Which of 9 crystals of three elements has a refractive index of 2.63, within 0.03? We calculate the refractive index with PBE in VASP 6.6.1, one candidate at a time. Before we start, it helps to look at the minimum direct gap of each candidate, which is known from earlier calculations.

```
candidate         structure  minimum direct gap (eV)
Cs2GeCl6              Fm-3m                     2.21
Sc3GaO6                 R-3                     4.36
Mg4HgTe5               Imm2                     1.34
Mg2GeO4               P-3m1                     3.33
NaAu3O2               P-3m1                     1.53
Sr2BrN                 R-3m                     1.99
ScTlS2             P6_3/mmc                     1.67
ZrTiO4                P-4m2                     2.40
NaTaO3     cubic perovskite                     3.02
```

For crystals of three elements, earlier results suggest that a larger minimum direct gap usually goes with a lower refractive index. This helps us decide which candidate to try.

First up is ScTlS2, for which we obtain 2.94. We are above the target, so we go to ZrTiO4, whose minimum direct gap of 2.40 eV is larger. This gives 2.62. We are now close enough to the target of 2.63, and this crystal is the one we wanted.